Among 11 crystals of space group P2/m that contain oxygen, one with an effective electron mass within 0.02 mₑ of 0.25 mₑ is sought. Calculations with PBEsol in CP2K are run for one candidate at a time. For the crystal structures, a prior relaxation with r2SCAN was used.

The table below lists the minimum direct gap of each candidate, taken from earlier calculations.

| candidate | minimum direct gap (eV) |
|---|---|
| HfZn4SnO8 | 1.660 |
| Bi4S3O3 | 0.440 |
| Zr3SiO8 | 2.542 |
| Cd4SiGeO8 | 0.710 |
| ZrHf3O8 | 3.666 |
| HfCd4SiO8 | 1.169 |
| HfGe4SnO8 | 1.571 |
| Y4S3O3 | 0.784 |
| SiGe3O8 | 2.138 |
| SiSn3O8 | 1.274 |
| Mg4HfSnO8 | 3.539 |

Earlier results for crystals of space group P2/m that contain oxygen show that those with a larger minimum direct gap mostly have a larger effective electron mass. This guides the choice of candidates.

Starting with Y4S3O3, the calculation gives 0.36 mₑ.

The result exceeds the target. Moving to a smaller minimum direct gap, the next candidate is Bi4S3O3 (0.440 eV), which gives 0.26 mₑ.

With this result, the search has found its crystal.